## BaAsF (Cmcm): finding the biaxial strain in the (001) plane that gives a chosen mean nearest-neighbour distance

Which biaxial strain in the (001) plane puts the mean nearest-neighbour distance of BaAsF (Cmcm) at 2.5543 Å, within 0.0020 Å? Calculations with SG4 in VASP settle it. Runs are only available at -2, -1, 0, +1 and +2 %.

First run at 0 %, result 2.5780 Å.

The value is too high, and since stretching a crystal usually moves its atoms apart, the next run uses -1 %. It gives 2.5661 Å.

The last two runs, joined by a straight line, put the target near -2.0 %. The closest available, -2 %, gives 2.5553 Å.

That meets the target of 2.5543 Å within the tolerance, so no further runs are needed.

The runs described above, in order:

| strain (%) | mean nearest-neighbour distance (Å) |
|---|---|
| 0 | 2.5780 |
| -1 | 2.5661 |
| -2 | 2.5553 |